# A crystal with a given band gap among crystals that contain aluminium

Search over 8 crystals that contain aluminium for a band gap of 2.928 eV within 0.100 eV. Method: PBE0 in VASP, one candidate per run. The geometries come from an earlier relaxation with PBE.

The table gives the known mean atomic mass for every candidate.

| candidate | structure | mean atomic mass (u) |
|---|---|---|
| Al5GaAs5P | Pm | 50.9 |
| YAlO3 | cubic perovskite | 32.8 |
| AlGa2Sb3 | Cc | 88.6 |
| AlGaCu2O4 | C2/m | 36.0 |
| YAlB2N4 | Pm | 24.2 |
| Al2Ga3P5 | I-4m2 | 41.8 |
| YAlO3 | R32 | 32.8 |
| AlGa2N3 | P-3m1 | 34.7 |

Among crystals that contain aluminium, a higher mean atomic mass has mostly gone with a smaller band gap in earlier results, and the choice follows this.

1. For YAlB2N4, tried first, the band gap comes out at 3.057 eV.
2. The result is too high. YAlO3 (cubic perovskite), with the higher mean atomic mass of 32.8 u, follows and gives 5.099 eV.
3. YAlO3 (cubic perovskite) contradicts the rule of thumb, moving away from the target. The mean atomic mass is not all that counts, and the search goes on. To come down, the search turns to a higher mean atomic mass: Al5GaAs5P (mean atomic mass 50.9 u) yields 2.684 eV.
4. A linear estimate places the target near a mean atomic mass of 49.1 u. Of the remaining candidates, Al2Ga3P5 (41.8 u) is closest and yields 2.921 eV.

This is the crystal sought. The search took four runs.